I wanted one of 8 crystals that contain copper with a maximum zone-centre phonon frequency without LO shift of 537 cm⁻¹, within 10 cm⁻¹. The candidates were calculated one by one with PET-OMat-S+D3(BJ) in UPET. These are the volume per atom values from earlier calculations, one per candidate:

| candidate | structure | volume per atom (Å³) |
|---|---|---|
| LuCuSbI | P3m1 | 28.645 |
| ScCuTe2 | P3m1 | 25.058 |
| YCuSe2 | P2_1/c | 20.225 |
| CuInS2 | P-4m2 | 20.909 |
| CdCu2GeTe4 | I-42m | 28.159 |
| GaCuO2 | R-3m | 11.107 |
| Cu2HgGeTe4 | I-42m | 28.215 |
| RbTiCuN2 | P-4m2 | 16.375 |

Looking at earlier results for crystals that contain copper, those with a larger volume per atom tend to have a lower maximum zone-centre phonon frequency without LO shift. I used that to pick candidates.

Starting with ScCuTe2, the calculated maximum zone-centre phonon frequency without LO shift is 236 cm⁻¹.

The value falls short, so the search moves to a smaller volume per atom. RbTiCuN2, with 16.375 Å³, comes out at 537 cm⁻¹.

This one meets the target of 537 cm⁻¹, so the search ends here after two runs.